Search for a prescribed effective electron mass among crystals of four elements

This search identifies, among 10 crystals of four elements, a crystal whose effective electron mass equals 0.19 mₑ within 0.03 mₑ, calculating one candidate at a time (LDA, GPAW). The band gap of each candidate is known from earlier calculations, as listed below.

| candidate | structure | band gap (eV) |
|---|---|---|
| Lu2VPO8 | I-4m2 | 3.2 |
| YAl2GaN4 | P3m1 | 2.0 |
| TaNbCu2O6 | R-3 | 0.5 |
| Al2InP2N | I-4m2 | 0.3 |
| BaCuSF | P4/nmm | 1.4 |
| Mg2AlCuSe4 | I-42m | 1.5 |
| SrCaHf2O6 | Amm2 | 3.8 |
| YInAg2S4 | I-4 | 1.3 |
| GaCu2BSe4 | I-4 | 1.0 |
| Cs2CdHgCl6 | Fm-3m | 0.4 |

Among crystals of four elements, a larger band gap has mostly gone with a larger effective electron mass in earlier results, and this guides the search. First, TaNbCu2O6 is calculated: 0.55 mₑ. The value is too high. Al2InP2N, with a smaller band gap (0.3 eV), gives 0.09 mₑ. To raise the result, the next candidate has a larger band gap: Cs2CdHgCl6 at 0.4 eV, yielding 0.19 mₑ. The search stops here: this is the crystal sought.